We searched 9 crystals that contain nickel for one with a maximum zone-centre phonon frequency without LO shift of 173.32 cm⁻¹, within 3.00 cm⁻¹, calculating the maximum zone-centre phonon frequency without LO shift of each candidate in turn with PET-OMat-S in UPET 0.3.1.

The volume per atom of each candidate was already known from earlier calculations and is listed below.

```
candidate   structure  volume per atom (Å³)
Fe2NiPt          C2/m                  12.7
Ta4Co7Ni         C2/m                  12.7
Fe2CoNi          R-3m                  11.2
NiRu7          P4/mmm                  13.9
Ni6SbSe2         I4mm                  14.2
Ni2AuSn         F-43m                  15.2
FeCoNi5Pt      P4/mmm                  11.6
MnZn2NiTe4       Pmm2                  28.2
Ni2W           I4/mmm                  12.5
```

Previous results for crystals that contain nickel pointed to a lower maximum zone-centre phonon frequency without LO shift in those with a larger volume per atom, and this served as the guide for the search.

FeCoNi5Pt was taken first, and its maximum zone-centre phonon frequency without LO shift came out at 262.74 cm⁻¹. Since the value was too high, the next candidate had a larger volume per atom. This was Ni2AuSn, with a volume per atom of 15.2 Å³, and it gave 172.31 cm⁻¹. This was the crystal we had been looking for, and the search ended there.